Target: a band gap of 2.786 eV ± 0.010 eV for InS (single layer), by adjusting the strain along a shortest lattice vector under uniaxial stress. Calculations: HSE06, VASP. Before these calculations, all structures had been relaxed with PBEsol. Runs are restricted to -2.4, -1.2, 0, +1.2 and +2.4 %, and no other settings can be requested.

Starting at −1.2 %, the result is 2.932 eV.

The value is too high. With a single point the direction is unclear, so we try 0 %, which gives 2.871 eV.

A straight line through the last two runs reaches the target at about +1.7 %. The nearest available setting is +1.2 %, which gives 2.785 eV.

This matches the target of 2.786 eV within tolerance. The search stops after three runs.